I want the share of Ga replaced by Cd at which the lattice parameter a of Ga3Pt2 (P-3m1) reaches 4.276 Å, within 0.005 Å. I calculate it with PBEsol in the unnamed plane-wave code. The available settings are 0, 3.7, 5.56 and 11.11 %, and nothing in between.

At 0 % the result is 4.228 Å. I started at one end of the available settings and the value was too low. Every remaining setting lies on one side. With 3.7 % the value is 4.264 Å.

From a straight line through the last two runs: about 4.9 %. Next run at 5.56 %, the closest I can use. Result: 4.266 Å. Closer, not there yet. I continue to 11.11 % and get 4.293 Å. Neither 5.56 % nor 11.11 % is within the tolerance, although the target falls between their results. Closest: 5.56 %, giving 4.266 Å. Linear interpolation puts 4.276 Å at about 7.6 %.